The target is a density of 5.174 g/cm³, within 0.200 g/cm³, among 12 crystals that contain sulfur. The density is obtained for one candidate at a time from PBE calculations in VASP.

Prior to the search, the mean atomic mass of each candidate is known. These values are given below.

| candidate | structure | mean atomic mass (u) |
|---|---|---|
| ScGa5S | Cmmm | 60.80 |
| NbWS4 | P-6m2 | 67.50 |
| Hg2S3 | P-3m1 | 99.47 |
| CdS | P6/mmm | 72.23 |
| Si4S | P4/mmm | 28.88 |
| Nb2WS2 | P-6m2 | 86.75 |
| MgZn2S3 | P31m | 41.87 |
| MoS | CsCl type | 64.00 |
| Zn4S | P4/mmm | 58.72 |
| SrIn2Te2S2 | C2/m | 90.94 |
| Ge3Te2S | Cmmm | 84.19 |
| Cu2ZnSnS4 | I-4 | 54.93 |

In earlier results for crystals that contain sulfur, the mean atomic mass and the density mostly rise together: a higher mean atomic mass goes with a higher density. This is used to select candidates.

1. The first candidate is CdS, whose density comes out as 3.565 g/cm³.
2. Since the value is too low, a candidate with a higher mean atomic mass follows, namely Nb2WS2 with 86.75 u. The calculation gives 6.446 g/cm³.
3. A straight line through the last two results puts the target at a mean atomic mass of about 80.34 u. Of those left, Ge3Te2S comes nearest (84.19 u), and it gives 4.561 g/cm³.

After three runs, no crystal satisfying the criterion has been found. The results obtained and the rule that directed the search indicate a mean atomic mass in the range from 84.19 u to 86.75 u for the wanted crystal. No candidate that has not yet been tried lies in this range. The nearest value recorded is 4.561 g/cm³, for Ge3Te2S.